# Selecting from crystals of space group P422 by formation energy

Which of 11 crystals of space group P422 has a formation energy of −0.3743 eV/atom, within 0.0200 eV/atom? To find out, we calculate the formation energy of one candidate after another with PBEsol in the unnamed plane-wave code. Previous calculations have established the mean nearest-neighbour distance of each candidate. These values are collected here.

| candidate | mean nearest-neighbour distance (Å) |
|---|---|
| Ta8Ni3Pt | 2.5423 |
| Th8CdCu3 | 2.9599 |
| TaNbSe8 | 2.5596 |
| TaNbTe8 | 2.8651 |
| Th8Cd3Cu | 3.0353 |
| Ta8BC3 | 2.3954 |
| Ta8NiPt3 | 2.6096 |
| TaNbS8 | 2.2513 |
| V2BiSbO8 | 1.8484 |
| Ta8B3C | 2.4299 |
| Al8Cu2PtIr | 2.5364 |

The choice of candidates is guided by earlier results for crystals of space group P422, in which a larger mean nearest-neighbour distance mostly came with a higher formation energy.

1. For Ta8B3C, the first crystal calculated, the result is −0.4717 eV/atom.
2. This is too low, so a crystal with a larger mean nearest-neighbour distance is next: Al8Cu2PtIr, whose mean nearest-neighbour distance is 2.5364 Å. It gives −0.4462 eV/atom.
3. From a linear estimate through the last two results, the target lies near a mean nearest-neighbour distance of 2.8367 Å. The closest remaining candidate is TaNbTe8, at 2.8651 Å, which gives −0.3052 eV/atom.
4. Following a straight line through the last two results, the target should lie near a mean nearest-neighbour distance of 2.7040 Å. The closest remaining candidate, Ta8NiPt3 at 2.6096 Å, gives −0.3853 eV/atom.

This is the crystal that was looked for, so the search ends here.